# Search over share of P replaced by Sb for a set lattice parameter c of AlInAsP (P3m1)

Question: at which share of P replaced by Sb does the lattice parameter c of AlInAsP (P3m1) reach 6.7967 Å, within 0.0200 Å? Calculations with PBE in the unnamed code are used to find out. The available settings are 0, 33.3, 66.7 and 100 %, and no others can be run.

At 100 % the result is 7.1821 Å. First run used the outermost setting, and the value was too high. That leaves settings on one side only. Next: 66.7 %, which gives 7.0405 Å. On a linear estimate the target lies at about 9 %. The closest setting that can be run is 0 %: 6.8044 Å. That meets the target: 0 %, with 6.8044 Å, after three runs.